# Effect of biaxial strain in the (0001) plane on the mean nearest-neighbour distance of Li3Fe3PdO8 (R-3m)

At which biaxial strain in the (0001) plane does the mean nearest-neighbour distance of Li3Fe3PdO8 (R-3m) equal 2.0536 Å, within 0.0010 Å? The question is answered by PBEsol calculations in Quantum ESPRESSO 7.5. Runs are restricted to the settings -1.6, -0.8, 0, +0.8 and +1.6 %.

Starting at 0 %, the calculation gives 2.0423 Å. At this stage the result was too low. It is known that stretching a crystal usually moves its atoms apart. Accordingly, the search moved to +0.8 %, where the calculated value was 2.0481 Å. The straight line through the two most recent points crosses the target at about +1.56 %. A run at +1.6 %, the nearest available setting, gives 2.0538 Å. The run at +1.6 % gives 2.0538 Å, which meets the target. In total, three runs were made.